# Finding the biaxial strain in the (001) plane that gives LaB3O6 (C2/c) a chosen minimum direct gap

The task is to find the biaxial strain in the (001) plane at which LaB3O6 (C2/c) has a minimum direct gap of 5.54 eV. A deviation of 0.01 eV is allowed. Each run uses r2SCAN in VASP 6.6.1. Structure relaxation was done separately, with PBEsol. Only a fixed set of settings is available. These are -1.2, 0, +1.2 and +2.4 %.

A first run at 0 % gives 5.70 eV.

The result is above the target. We do not yet know the direction. A second run at +1.2 % gives 5.64 eV.

Draw a straight line through the last two results. It meets the target near +3.2 %. The closest setting we can use is +2.4 %, which gives 5.54 eV.

The tolerance is met. The search took three runs in total.